At which biaxial strain in the (100) plane does the volume per atom of TaNbAs2 (Imm2) come to 17.631 Å³, within 0.020 Å³? We answer this with calculations using r2SCAN in VASP. The setup permits runs at 0, +0.8, +1.6 and +2.4 %. No intermediate or further settings enter the calculation.

At 0 %, the first calculation yields 17.482 Å³. So far the value is too low. We know that stretching a crystal usually gives it more volume. The next run therefore uses +0.8 % and returns 17.641 Å³. The value falls within the tolerance. We stop the search.